Determination of the pressure at which TaP (NiAs type) attains a specified mean nearest-neighbour distance

Which pressure gives TaP (NiAs type) a mean nearest-neighbour distance of 2.5094 Å, to a tolerance of 0.0010 Å? Runs with PBEsol in SIESTA settle the question. The settings open to calculation are restricted to 0, 2.5, 5 and 7.5 GPa.

The search begins at 0 GPa, which gives 2.5181 Å. The search has so far produced a value that is too high. Because pressure usually brings the atoms closer together, it proceeds to 5 GPa, where the result is 2.5010 Å. The straight line through the two most recent results meets the target at about 2.5 GPa. The nearest possible setting is 2.5 GPa, and it gives 2.5095 Å. The result meets the target within the tolerance, and the search stops here, after three runs.

All runs are summarised in the table below, in chronological order.

\begin{tabular}{lr}
\hline
pressure (GPa) & mean nearest-neighbour distance (Å) \\
\hline
0 & 2.5181 \\
5 & 2.5010 \\
2.5 & 2.5095 \\
\hline
\end{tabular}